The aim of this search is the pressure that brings the mean nearest-neighbour distance of AlIn2Sb2As (P3m1) to 2.620 Å within 0.004 Å. All runs use SevenNet-l3i5+D3(BJ) in SevenNet 0.13.0. I have set up calculations at 0, 2, 4 and 6 GPa only. Settings between these values are not possible.

At 0 GPa I get 2.648 Å. The value so far was too high. Since pressure usually brings the atoms closer together, I moved to 2 GPa, on the side this points to, and obtained 2.618 Å. With that, the target of 2.620 Å is met within the tolerance, after two runs in total. Interpolated between my runs, a value of exactly 2.620 Å corresponds to roughly 1.87 GPa.